# Search over share of Al replaced by B for a specified volume per atom of AlN (wurtzite)

At what share of Al replaced by B does AlN (wurtzite) have a volume per atom of 6.58 Å³, within 0.20 Å³? This is determined by calculation, using r2SCAN in VASP. Calculations can only be run at the following settings: 0, 12.5, 50, 75 and 100 %.

Starting at 50 %, the value obtained is 8.05 Å³.

That is too high. To establish the direction, a second run at 0 % was made, giving 10.38 Å³.

On a linear estimate the target lies at roughly 82 %, so the next run was at 75 %. It gives 6.98 Å³.

The step helped but did not go far enough. The next run, at 100 %, gives 5.91 Å³.

The bracketing settings 75 % and 100 % are neighbours, and neither brings the result within tolerance of the target, which is 6.58 Å³. Of the two, 75 % is closer, at 6.98 Å³. A linear fit between them meets the target at approximately 84 %.